Candidates from sheets that contain iodine with a required minimum direct gap

Among 10 sheets that contain iodine, one with a minimum direct gap of 2.114 eV (tolerance 0.060 eV) is sought. Candidates are calculated one after the other with PBE+D3(BJ) in GPAW 26.7.0. The following table lists the mean nearest-neighbour distance of each candidate, taken from earlier calculations.

```
candidate          form  mean nearest-neighbour distance (Å)
CuI            5 layers                                2.660
SnPbI6         2 layers                                2.944
AuI        single layer                                2.668
ZrTiI2N2       2 layers                                2.337
AsI3           3 layers                                2.870
TiPI       single layer                                2.569
BiI3           3 layers                                3.092
CuAgI2     single layer                                2.725
CdGeI4         2 layers                                3.001
Zn2PI          4 layers                                2.405
```

For sheets that contain iodine, previous results indicate that the minimum direct gap is mostly larger where the mean nearest-neighbour distance is larger. This trend is used to choose candidates.

Starting with CdGeI4, we obtain a minimum direct gap of 2.393 eV. To bring the value down, we go to a smaller mean nearest-neighbour distance. The candidate AsI3, at 2.870 Å, gives 2.081 eV. It matches the target of 2.114 eV within the tolerance, and the search stops after two runs.